### Finding the share of Na replaced by K that gives Na3Sb (P6_3/mmc) the lattice parameter a we want

We run GPAW with PBEsol on Na3Sb (P6_3/mmc) and change the share of Na replaced by K until the lattice parameter a lands on 5.95 Å, within 0.02 Å. We can only run calculations at 0, 16.7, 66.7, 83.3 and 100 %, so those are the settings we have to work with.

At 16.7 %, our first calculation gives 5.37 Å.

We need a higher value but can't tell the direction from one run, so we check 83.3 %. It gives 5.95 Å.

That is within the tolerance, so we stop here after two runs.